Tuning the mean nearest-neighbour distance of Pd2Pt2Si3Ge (Pm) by strain along [001] under uniaxial stress

At what strain along [001] under uniaxial stress would the mean nearest-neighbour distance of Pd2Pt2Si3Ge (Pm) reach 2.4400 Å, within 0.0005 Å? Calculations with r2SCAN in VASP were used to find out. Only a fixed set of settings was available for the simulations: -3, -1.5, 0, +1.5 and +3 %.

Starting at 0 %, the calculation returned 2.4426 Å. The value so far was too high. Since stretching a crystal usually moves its atoms apart, the next run used -1.5 %, which gave 2.4402 Å. This matched 2.4400 Å closely enough, and the search was complete.